# Using shear strain between [010] and [001] to adjust the mean nearest-neighbour distance of TiSi (Pnma)

For TiSi (Pnma), the mean nearest-neighbour distance depends on the shear strain between [010] and [001]. We look for the setting that gives 2.4690 Å, within 0.0010 Å, using rMS-RPBEl in VASP. Only a fixed set of settings can be run: 0, +1.5, +3 and +4.5 %.

The first run, at 0 %, gives 2.4832 Å. The first setting tried was the outermost one available. The value it produced was too high. Only one direction is left open. The next run uses +3 % and returns 2.4686 Å. The result lies within the tolerance, so no further runs are needed. The runs can also be interpolated. This gives about +2.92 % as the setting for exactly 2.4690 Å.